The aim is to find which of 12 films that contain germanium has an ionisation energy of 5.102 eV to within 0.100 eV. Candidates are taken one at a time and calculated with rev-vdW-DF2 in VASP. The crystal structures had been relaxed with PBE before these calculations. Earlier calculations provide the band gap of every candidate, as summarized in the following table.

| candidate | crystal structure | film | band gap (eV) |
|---|---|---|---|
| Ge3N4(0001) | P6_3/m | 7.8 Å | 0.62 |
| GeTe(11-20) | – | 13 Å, Ge at the surface | 0.65 |
| GeSn(110) | zinc blende | 4.4 Å, H-capped | 1.32 |
| CdGe2Te3(11-20) | – | 13 Å, Cd at the surface | 0.42 |
| GeO2(001) | – | 9 Å, O at the surface | 0.47 |
| SiGeO4(010) | Cmmm | 9.3 Å | 1.85 |
| Ge2PbTe3(11-20) | – | 13 Å, Pb at the surface | 0.45 |
| Ge2SnTe3(11-20) | – | 13 Å, Sn at the surface | 0.16 |
| SiGe2Sn(11-20) | R3m | 8.3 Å, H-capped | 0.88 |
| Mg2GeSe3(11-20) | P-3m1 | 3.9 Å | 2.05 |
| Mg2TiGeO6(0001) | – | 9 Å, Ge at the surface | 3.38 |
| SiGe4Sn(11-20) | P3m1 | 4.1 Å, H-capped | 1.68 |

In films that contain germanium, as earlier results show, the ionisation energy is mostly higher when the band gap is larger. This served as our guide in the search.

The search begins with GeTe(11-20). Its ionisation energy is 4.961 eV.

The result is below the target. We therefore pick SiGe2Sn(11-20), whose band gap is larger at 0.88 eV, and obtain 4.726 eV.

SiGe2Sn(11-20) did not behave as the rule of thumb predicts, so the band gap is not all that counts. The search continues from here. To bring the value up, we take GeSn(110), which has a larger band gap (1.32 eV). This gives 5.070 eV.

Since this crystal meets the target, we stop here.